# Tuning the density of Ba2ZrTiO6 (P4/mmm) by strain along [110] under uniaxial stress

To determine the strain along [110] under uniaxial stress that gives Ba2ZrTiO6 (P4/mmm) a density of 6.06 g/cm³ (within 0.01 g/cm³), I performed calculations with rigid-ion Morse in LAMMPS 22 Jul 2025. Calculations are available only at the following settings: -1.6, -0.8, 0, +0.8 and +1.6 %.

At 0 %, the starting point, the result is 6.11 g/cm³.

The value so far is too high. Since stretching a crystal usually lowers its density, I move to +0.8 %, which gives 6.09 g/cm³.

Drawing a straight line through the two most recent points, I expect the target at about +2.00 %. The nearest setting I can use is +1.6 %, giving 6.06 g/cm³.

With this result inside the tolerance, no further runs are needed. The search took three runs.